### The substitution energy of lead-doped crystals and the search for a match

There are 9 lead-doped crystals to choose from. We want one with a substitution energy of 2.3 eV, give or take 0.2 eV. Each candidate is calculated in turn with PBE in VASP 6.6.1. Earlier calculations give the distance to the site's neighbours of each candidate. The table lists them.

```
candidate  crystal structure                      defect  mean distance to neighbours (Å)
Al2GaInN4              P-42m  Pb-doped, cell of 32 atoms                             2.23
Ti2AlN              P6_3/mmc  Pb-doped, cell of 32 atoms                             2.95
InAgO2              P6_3/mmc  Pb-doped, cell of 32 atoms                             2.29
AlN                rock salt  Pb-doped, cell of 54 atoms                             2.25
InAlN2                    Cm  Pb-doped, cell of 36 atoms                             2.28
ScAl2InN4                I-4  Pb-doped, cell of 32 atoms                             2.32
TiAl                 WC type  Pb-doped, cell of 36 atoms                             2.96
YAl2N3                 P-3m1  Pb-doped, cell of 24 atoms                             2.28
NaFeO2                  C2/m  Pb-doped, cell of 32 atoms                             2.46
```

Earlier results for lead-doped crystals show a pattern. Those with a larger distance to the site's neighbours mostly have a lower substitution energy. This guides the choice of the next candidate.

Pb-doped YAl2N3 comes first. It gives 6.1 eV. To bring the value down, we need a larger distance to the site's neighbours. Pb-doped NaFeO2 has 2.46 Å and gives 2.2 eV. The result is within the tolerance of the target value. This crystal is the answer.